At what strain along [100] under uniaxial stress does MnFeNi2P2 (Pmn2_1) reach a volume per atom of 11.082 Å³, within 0.004 Å³? Calculations with PBE in VASP can answer that, as follows. Runs can be set up at -2, -1, 0, +1 and +2 %, but not at any setting other than these.

A first run at +2 % comes out at 11.185 Å³. Here it helps to recall that stretching a crystal usually gives it more volume. The value is currently too high, so the next run uses +1 % and gives 11.152 Å³. From a straight line through the two most recent results, the target should be at about -1.1 %. The run at -1 %, as close as possible to that, gives 11.094 Å³. That moved in the right direction but not far enough. Going further, to -2 %, gives 11.072 Å³. The search ends without a match. Settings -2 % and -1 % are neighbours, and their results bracket 11.082 Å³, yet both fall outside the tolerance. Of the two, -2 % comes closest at 11.072 Å³. Interpolating linearly between them puts the target at roughly -1.5 %.